The task is to find, among 9 crystals that contain aluminium, a crystal with a shear modulus of 93.28 GPa within 3.00 GPa. We use PET-OMat-S in UPET and treat the candidates one by one. The starting point is the formation energy of each candidate, which earlier calculations supply as follows.

| candidate | formation energy (eV/atom) |
|---|---|
| LuAlNiRe (F-43m) | −0.05 |
| Ta3Al4C6 (R-3m) | −0.32 |
| AlCuAg2 (Cm) | −0.06 |
| AlIn4Sb5 (Cm) | −0.11 |
| TiAlCoCu (P4mm) | −0.37 |
| Al5Rh4Ir (P4/m) | −1.06 |
| Ta6AlPt (Pm-3) | −0.31 |
| AlIn2Sb2P (P3m1) | −0.16 |
| AlGaAuP3 (P3m1) | −0.24 |

The choice of the next candidate follows a trend seen in earlier results for crystals that contain aluminium: a higher formation energy mostly comes with a lower shear modulus.

1. The search starts with Ta6AlPt. Its shear modulus is 74.12 GPa.
2. The value lies below the target. We therefore choose TiAlCoCu, with a lower formation energy of −0.37 eV/atom, and obtain 57.90 GPa.
3. Against the rule of thumb, the result for TiAlCoCu moves away from the target. The formation energy is thus only part of the picture, and we go on. We are below the target and move to Al5Rh4Ir, whose formation energy of −1.06 eV/atom is lower. This gives 94.31 GPa.

This crystal matches the target 93.28 GPa and ends the search after three runs.